# Finding the strain along [110] under uniaxial stress that gives Mg2SeS (P4/mmm) the wanted volume per atom

This page tracks a search: what strain along [110] under uniaxial stress brings the volume per atom of Mg2SeS (P4/mmm) to 19.69 Å³, to within 0.02 Å³? The calculations use PBE in SIESTA. The workflow accepts only -1.5, -0.75, 0, +0.75 and +1.5 % as settings, so the answer has to come from this list.

Starting at 0 %, we obtain 19.87 Å³.

With the value too high, we turn to -0.75 %, because stretching a crystal usually gives it more volume. This run gives 19.78 Å³.

A straight line through the last two runs reaches the target at about -1.50 %. The nearest available setting is -1.5 %, which gives 19.69 Å³.

This meets the target of 19.69 Å³ within the tolerance, which ends the search after three runs.